Find the share of Ge replaced by Hf that brings the lattice parameter a of Ge2Se3S (single layer) to 7.1721 Å within 0.0200 Å. Calculations use PBE in VASP 6.6.1. Only 0, 25, 75 and 100 % may be used as settings for the runs.

The first run, at 75 %, gives 7.4383 Å. Since the result exceeds the target and one run gives no direction, we next try 0 % and obtain 7.1648 Å. That is close enough to the target, so we stop here. Exactly 7.1721 Å corresponds, by interpolation, to about 2.0 %.